At which pressure does the Fermi velocity of Sc (hcp) reach 2.392 ×10⁵ m/s, within 0.007 ×10⁵ m/s? Calculations with PW91 in SIESTA answer this. A run can be set up at 0, 1.5, 3 and 4.5 GPa, but not at any other setting.

Starting at 0 GPa, the calculation gives 2.288 ×10⁵ m/s. The first result, from a setting at the edge of the range, falls short of the target. What is left lies on one side of that setting. The run with 3 GPa follows, and its result is 2.388 ×10⁵ m/s. This is within the tolerance. The search is complete.